## Biaxial strain in the (001) plane as a means of fixing the volume per atom of Zr2HfTiO8 (P-42m)

Aim: to find the biaxial strain in the (001) plane at which the volume per atom of Zr2HfTiO8 (P-42m) reaches 10.76 Å³, within 0.02 Å³. Method: PET-OMat-S+D3(BJ) calculations in UPET. No setting other than -1.5, -0.75, 0, +0.75 and +1.5 % can be used in the runs.

Starting at 0 %, the calculation yields 10.85 Å³. At this stage the result is too high, and stretching a crystal usually gives it more volume. Setting -0.75 % is therefore run next. It gives 10.75 Å³.

The value is within the tolerance, which ends the search after two runs. Exactly 10.76 Å³ would, by interpolation, correspond to about -0.675 %.